**A search of crystals that contain aluminium for a target bulk modulus**

Here we search 13 crystals that contain aluminium for one with a bulk modulus of 71.06 GPa, accepting a deviation of 5.00 GPa. The calculations, made one candidate at a time, use PET-OMAD-S in UPET. For each candidate, the formation energy is known from earlier calculations and is shown below.

\begin{tabular}{lrr}
\hline
candidate & structure & formation energy (eV/atom) \\
\hline
AlIn2Sb2P & Imm2 & -0.12 \\
Al4CuAg & P4/mmm & 0.08 \\
YSc4AlN6 & C2 & -1.83 \\
Al5P4N & Imm2 & -0.63 \\
Ti4Al3Si & Cmmm & -0.48 \\
La4AlAgSn2 & C2/m & -0.62 \\
Al3Ag & Cu3Au type & 0.03 \\
Al5GaAs2P4 & Pm & -0.49 \\
Y3Al2GaIn2N8 & Cm & -0.88 \\
Al4Ga3As2P5 & R3m & -0.47 \\
Al2CdAg5 & Pmm2 & -0.09 \\
Al4As3P & R3m & -0.46 \\
Sc6AlGaN8 & C2 & -1.71 \\
\hline
\end{tabular}

To choose among the candidates, we can draw on earlier results for crystals that contain aluminium. In these, crystals with a higher formation energy mostly have a lower bulk modulus.

The first candidate is Al5GaAs2P4, with a calculated bulk modulus of 76.70 GPa.

The result exceeds the target. Following the rule of thumb, we move to a higher formation energy and calculate Al4As3P, whose formation energy is -0.46 eV/atom. The result is 70.95 GPa.

This completes the search: Al4As3P reaches 70.95 GPa, which meets the target. It took two runs in all.